# Data on Al2Ga (C2/c): pressure and the resulting lattice parameter a

The lattice parameter a of Al2Ga (C2/c) is to be brought to 4.88 Å, within 0.01 Å, by adjusting the pressure. Each setting is calculated with PBEsol using GPAW 26.7.0. Calculations are available only at the following settings: 4, 8, 12 and 16 GPa.

A first calculation at 4 GPa gives 4.95 Å. It is known that pressure usually shortens the lattice parameters. With the current value too high, the next run therefore uses 8 GPa and returns 4.88 Å. This is within the tolerance, and the search ends after two runs.